**The pressure at which Al2GaSb3 (P3m1) reaches a chosen maximum zone-centre phonon frequency without LO shift**

We look for the pressure that brings the maximum zone-centre phonon frequency without LO shift of Al2GaSb3 (P3m1) to 329.97 cm⁻¹, allowing a deviation of 1.00 cm⁻¹. Each run uses PET-OMat-S in UPET. We are restricted to runs at 0, 1, 2, 3 and 4 GPa.

The search begins with a run at 0 GPa, which gives 315.84 cm⁻¹. Next comes 1 GPa, which gives 323.83 cm⁻¹. It is chosen because the first run, made at the extreme setting, gave a value that was too low, so only settings on the opposite side are left to try. From a straight line through the two latest points, the target should be near 1.8 GPa. At 2 GPa, the nearest possible setting, we get 330.35 cm⁻¹. No more runs are needed, since this result is within the tolerance of the target.